## Searching crystals of space group Amm2 for a target minimum direct gap

The goal is a minimum direct gap of 1.2 eV, within 0.1 eV, among 11 crystals of space group Amm2. We calculate candidates one by one with rev-vdW-DF2 in VASP.

We start from the formation energy of each candidate, which earlier calculations provide. These values appear in the table below.

| candidate | formation energy (eV/atom) |
|---|---|
| InB2N3 | −0.396 |
| MgPb5Se2S4 | −0.648 |
| KInBrCl | −1.446 |
| NaInBrCl | −1.328 |
| MgGe3O4 | −1.555 |
| Co2I3Cl3 | −0.599 |
| Sn6SeS5 | −0.565 |
| HgAsI2N | 0.182 |
| MgSnO2 | −1.859 |
| Tl2ICl | −0.947 |
| Li2ICl | −1.631 |

We choose candidates using a trend from earlier results for crystals of space group Amm2: where the formation energy is higher, the minimum direct gap is mostly smaller.

First comes MgSnO2, with a result of 1.4 eV.

We need a lower result, so we take Li2ICl, with a higher formation energy of −1.631 eV/atom. The calculation gives 3.9 eV.

The result for Li2ICl moves away from the target, against the rule of thumb, so the formation energy does not decide everything. Since the value is too high, we try HgAsI2N, which has a higher formation energy (0.182 eV/atom). It gives 1.2 eV.

This crystal matches the target of 1.2 eV, and the search ends.